The question is which of 10 crystals of space group P3m1 that contain nitrogen has a band gap of 5.01 eV, within 0.10 eV. We calculate the band gap with r2SCAN in VASP 6.6.1, one candidate at a time. So before starting, here is the mean nearest-neighbour distance of each candidate, as found in earlier calculations.

| candidate | mean nearest-neighbour distance (Å) |
|---|---|
| Y2ScAl3N6 | 2.00 |
| ScIn2BN4 | 1.93 |
| Hf3Mo3C2N4 | 2.21 |
| AlCuNF | 1.84 |
| TiNbVN3 | 2.11 |
| HfTaVN3 | 2.16 |
| ScGaIn2N4 | 2.06 |
| YAlN2 | 1.98 |
| ZrNb5CN5 | 2.20 |
| Al2BN3 | 1.72 |

Among crystals of space group P3m1 that contain nitrogen, a larger mean nearest-neighbour distance has mostly gone with a smaller band gap in earlier results, so we can use the mean nearest-neighbour distance as a guide.

Let's begin with ScGaIn2N4. Its band gap is 0.98 eV. The value is below the target, so we move to Al2BN3, with its smaller mean nearest-neighbour distance of 1.72 Å. It gives 5.00 eV. This is close enough to the target of 5.01 eV, so the search can stop with this crystal.